### Pressure required for a target lattice parameter a in GaInCu2S4 (I-42m)

At which pressure does the lattice parameter a of GaInCu2S4 (I-42m) reach 5.3221 Å, within 0.0050 Å? This is answered with PET-OMAD-S calculations in UPET 0.3.1. The available settings are limited to 0, 1.5, 3, 4.5 and 6 GPa.

The first run, at 0 GPa, gives 5.4042 Å. Current result: too high. Because pressure usually shortens the lattice parameters, the search moves to 1.5 GPa. Result: 5.3742 Å. The last two runs, joined by a straight line, put the target near 4.1 GPa. The run at 4.5 GPa, the closest setting available, gives 5.3232 Å. This is within tolerance. The search ends.